Wanted is the strain along [0001] under uniaxial stress at which the Fermi velocity of TiCrC2 (R-3m) comes to 2.85 ×10⁵ m/s, give or take 0.01 ×10⁵ m/s. The answer comes from calculations with WC in FLEUR. The structures were not relaxed with the method used here. They were relaxed with PBEsol first. Runs are possible only at -3.6, -2.4, -1.2 and 0 %.

A first calculation at 0 % yields 2.91 ×10⁵ m/s. At the extreme setting of the first run, the value is too high. This leaves settings on one side only. The search moves to -2.4 %. It gives 2.79 ×10⁵ m/s. By a straight line through the last two results, the target lies at about -1.2 %. The nearest setting available is -1.2 %. There the result is 2.85 ×10⁵ m/s. This meets the target of 2.85 ×10⁵ m/s. The search took three runs.